The share of In replaced by Al is sought at which the lattice parameter b of Ga2In6Te3Se5 (Pm) reaches 3.86 Å, within 0.01 Å. This is answered by calculations with LDA in SIESTA 5.4.2. Available settings: 0, 16.7, 66.7, 83.3 and 100 %. No other settings can be run.

A first run at 83.3 % gives 3.89 Å.

Too high a value is obtained. One run does not show the direction. A second run is therefore made at 100 %, with 3.86 Å. The target of 3.86 Å is therefore reached within the tolerance. The search stops here.